This search looks among 8 crystals that contain copper for one whose maximum atomic spin moment is 0.712 μB within 0.100 μB, calculating candidates one by one with vdW-DF-C09 in SIESTA 5.4.2.

Values of the mean nearest-neighbour distance from earlier calculations are available for all candidates and appear in the table that follows.

| candidate | structure | mean nearest-neighbour distance (Å) |
|---|---|---|
| CoCu3 | P4/mmm | 2.45 |
| Zn5CuO6 | P3m1 | 1.96 |
| MnAlCu2 | Heusler | 2.53 |
| Na2CuF4 | P2_1/c | 2.03 |
| CoCu | Cmmm | 2.40 |
| Na4CuPdF8 | P-1 | 2.05 |
| Mn3CuAu2Sn2 | Amm2 | 2.73 |
| Co2NiCu | Pmm2 | 2.45 |

Earlier results for crystals that contain copper show that those with a larger mean nearest-neighbour distance mostly have a larger maximum atomic spin moment, and this guided the choice of candidates.

1. For the first candidate, Co2NiCu, the calculation gives 1.583 μB.
2. To bring the result down, we choose a crystal with a smaller mean nearest-neighbour distance, CoCu at 2.40 Å, which gives 1.516 μB.
3. With the result too high, the search moves to Na4CuPdF8, whose mean nearest-neighbour distance of 2.05 Å is smaller, and obtains 0.659 μB.

Its value matches the target of 0.712 μB within the tolerance, so this crystal is the one the search was looking for.